## Search over strain along [0001] under uniaxial stress for a given transverse strain of Co2RuSi6 (P-3m1)

The question is at which strain along [0001] under uniaxial stress the transverse strain of Co2RuSi6 (P-3m1) comes to 0.546 %, within 0.100 %. The runs use MACE-MPA-0 in MACE 0.3.16. Runs are possible only at -3, -1.5, +1.5 and +3 %.

Run 1 is at -3 %. It gives 1.148 %.
The value is too high. We know that a crystal that is stretched in one direction usually shrinks across it. So we move to +1.5 %. The result is -0.572 %.
The last two runs define a straight line. It meets the target near -1.4 %. The closest setting is -1.5 %, which gives 0.566 %.
This lies within the tolerance. The search is complete after three runs.

The table gives every run in sequence.

<table>
<tr><th>strain (%)</th><th>transverse strain (%)</th></tr>
<tr><td>-3</td><td>1.148</td></tr>
<tr><td>1.5</td><td>-0.572</td></tr>
<tr><td>-1.5</td><td>0.566</td></tr>
</table>